Screening crystals that contain niobium for a target bulk modulus

Which of 10 crystals that contain niobium has a bulk modulus of 203.63 GPa, within 4.00 GPa? To find out, the bulk modulus is calculated with PET-OMAD-S in UPET 0.3.1, one candidate at a time. What earlier calculations tell us about the formation energy of the candidates is summarised in this table.

```
candidate          formation energy (eV/atom)
TiTaNbN3 (Amm2)                         -1.47
Ta2Nb2V3N7 (C2/m)                       -1.17
Nb3Sb (Pm-3n)                           -0.33
Nb3Pt4 (I4/mmm)                         -0.60
TaNbSbAs (Imm2)                         -0.38
Zr3Nb2N5 (R-3m)                         -1.65
TaNbSi2 (R-3m)                          -0.21
NbC (zinc blende)                        0.04
YNbB4 (Pmmm)                            -0.76
NbVSi (P3m1)                             0.03
```

In earlier calculations on crystals that contain niobium, a higher formation energy has mostly been accompanied by a lower bulk modulus, which gives the search a sensible direction. To start with, TaNbSbAs is calculated and gives 155.25 GPa. The result falls short, which calls for a crystal with a lower formation energy. The choice falls on Ta2Nb2V3N7, at -1.17 eV/atom, and the calculation gives 266.42 GPa. Joining the last two results with a straight line points to a formation energy of about -0.72 eV/atom. Among those still untried, YNbB4 (-0.76 eV/atom) is nearest, and its result is 206.68 GPa. That falls inside the tolerance, so this is the crystal the search set out to find.